Among 8 crystals that contain manganese, one is sought whose mean nearest-neighbour distance equals 2.45 Å within 0.02 Å. The candidates are calculated one after the other with PBE in the unnamed code. The mean atomic mass is known for every candidate and is given in the following table.

| candidate | mean atomic mass (u) |
|---|---|
| La2MnAlO6 (P4/mmm) | 46 |
| Mn3Cu3AsP2 (P-62m) | 55 |
| Mn6Zn2BN (P4/mmm) | 49 |
| La2Mn2N3Cl3 (P-6m2) | 54 |
| MnMoB4 (Pmmm) | 32 |
| Mn3Fe2CoPt2 (C2/m) | 91 |
| Mn2Ni5 (Immm) | 58 |
| SrMn2O4 (I4_1/a) | 37 |

Earlier results for crystals that contain manganese show that those with a higher mean atomic mass mostly have a larger mean nearest-neighbour distance. This guides the choice of candidates. The first crystal calculated is Mn3Fe2CoPt2, with a result of 2.60 Å. To lower the result, the search moves to a lower mean atomic mass: Mn2Ni5, with 58 u, gives 2.50 Å. The last two results suggest, by a linear estimate, a mean atomic mass of about 42 u. La2MnAlO6 is closest among those left, at 46 u. It yields 2.07 Å. A straight line through the last two results puts the target at a mean atomic mass of about 57 u. Of the crystals left, Mn3Cu3AsP2 comes nearest, with 55 u. It gives 2.38 Å. Since the required mean atomic mass should lie between 55 u and 58 u, as the results and the guiding rule indicate, and since no untried candidate has a mean atomic mass in that interval, the search closes without a result. The closest value found was Mn2Ni5's, 2.50 Å.